Among 12 crystals of the Cu3Au type, we look for a transverse speed of sound of 1.9 km/s, within 0.1 km/s. The transverse speed of sound of each candidate is calculated in turn, with SevenNet-l3i5 in SevenNet. Before starting, it helps to look at what is already known. The mean nearest-neighbour distance of each candidate has been calculated before and is given below.

| candidate | mean nearest-neighbour distance (Å) |
|---|---|
| Ir3Si | 2.71 |
| TiNi3 | 2.55 |
| TiPt3 | 2.79 |
| MnCu3 | 2.61 |
| Mn3Sb | 2.70 |
| FeIr3 | 2.69 |
| Pd3Rh | 2.78 |
| TiZn3 | 2.78 |
| Pd3Ir | 2.78 |
| CaSn3 | 3.38 |
| ZrNi3 | 2.65 |
| TaCo3 | 2.57 |

Earlier results for crystals of the Cu3Au type suggest a trend: a larger mean nearest-neighbour distance usually comes with a lower transverse speed of sound. The choice of candidates follows this trend.

For Pd3Rh, our first candidate, the calculation gives 2.3 km/s. Too high. We therefore choose TiPt3, with a larger mean nearest-neighbour distance of 2.79 Å, and obtain 2.1 km/s. The result is above the target, so the next candidate should have a larger mean nearest-neighbour distance. We take CaSn3, whose mean nearest-neighbour distance is 3.38 Å, and get 1.1 km/s. After three runs, the search ends without a match. The results so far, together with the rule that guided the search, place the wanted crystal at a mean nearest-neighbour distance between 2.79 Å and 3.38 Å, but none of the untried candidates falls in that range. The closest result was that of TiPt3, at 2.1 km/s.